## Screening crystals that contain silicon for a chosen Young's modulus

I looked for a crystal among 16 crystals that contain silicon whose Young's modulus is 28.19 GPa to within 7.00 GPa, computing one at a time with SevenNet-0 in SevenNet.

Previous calculations provide the mean nearest-neighbour distance for each candidate, listed below.

```
candidate          mean nearest-neighbour distance (Å)
TaSi4Ge5 (I-4m2)                                 2.424
Co3Pd3Si2Ge (P-6)                                2.376
Si4GeSnC4 (P3m1)                                 1.968
Mg3CdSiSnO8 (R3m)                                1.906
Si3Ge (P-4m2)                                    2.381
W2MoSi6 (Immm)                                   2.611
ZrSiN2O (Cm)                                     1.784
TiNbSi2Ge2 (C2)                                  2.618
LaIn2SiGe (I4mm)                                 2.815
MgZnSi4O10 (Amm2)                                1.747
Mg2SiSnSb4 (I-4)                                 2.706
MgSiN2 (I-42d)                                   1.850
Mg2ZrSiO6 (R3)                                   1.900
CoPtSiGe (Pmn2_1)                                2.365
PtIrSi2 (P2_1/m)                                 2.432
Ni3PtSiGe3 (Pm)                                  2.392
```

Among crystals that contain silicon, those with a larger mean nearest-neighbour distance have mostly had a lower Young's modulus in earlier results. That guides which candidate to try.

First candidate MgSiN2, result 223.57 GPa. Since the value is too high, the next candidate is Mg2SiSnSb4, whose mean nearest-neighbour distance is larger (2.706 Å). Result: 27.69 GPa. It matches 28.19 GPa, which ends the search after two runs.